Using UPET with PET-OMAD-S, 11 crystals of space group P2_1/m are screened one at a time for a longitudinal speed of sound of 7.7 km/s, within 0.2 km/s.

Already available for all candidates is the mean atomic mass, shown below.

```
candidate  mean atomic mass (u)
Nb4CN                        66
Zr2SiGe                      71
Al2AsP                       40
TaNb                        137
WMoO6                        47
Si2SnN4                      33
In6Se7                       96
YSc2N3                       37
Si2CN4                       18
Al6Se7                       55
InBiS2                       97
```

Earlier results for crystals of space group P2_1/m show that those with a higher mean atomic mass mostly have a lower longitudinal speed of sound. This guides the choice of candidates.

1. First up is Al2AsP, at 6.1 km/s.
2. With the result too low, the search moves to Si2CN4, whose mean atomic mass is 18 u, a lower value. It yields 11.4 km/s.
3. The next choice follows a straight line through the last two results, which reaches the target at a mean atomic mass near 33 u. Nearest remaining is Si2SnN4 (33 u), with 7.8 km/s.

Since this crystal fits, the search stops after three runs.